Biaxial strain in the (0001) plane needed for a target density in MgZn3O4 (P3m1)

The biaxial strain in the (0001) plane giving MgZn3O4 (P3m1) a density of 4.68 g/cm³ (within 0.01 g/cm³) is sought. Each run uses PBE in VASP 6.6.1. Runs are available only at -2.4, -1.2, 0, +1.2 and +2.4 %.

The first calculation, at 0 %, gives 4.78 g/cm³. Value so far is too high. Since stretching a crystal usually lowers its density, the next setting is +1.2 %, which gives 4.73 g/cm³. A line through the last two results gives about +2.4 %. Nearest setting is +2.4 %, result 4.68 g/cm³. That meets the tolerance. No further runs needed.